Finding the share of Te replaced by Se for a target mean nearest-neighbour distance in InSbTe3 (single layer)

For InSbTe3 (single layer), the share of Te replaced by Se is varied until the mean nearest-neighbour distance reaches 2.8247 Å, within 0.0100 Å. Each value comes from PBEsol in CP2K. Runs are restricted to 0, 16.7, 66.7, 83.3 and 100 %, and no other settings can be requested.

At 16.7 %, the calculation gives 2.9158 Å. The result lies above the target. To find the direction, a second run at 83.3 % follows, giving 2.7947 Å. The last two runs, joined by a straight line, point to about 67 %. The closest setting we can use is 66.7 %, giving 2.8202 Å. That is close enough to the target of 2.8247 Å, and no further runs are needed.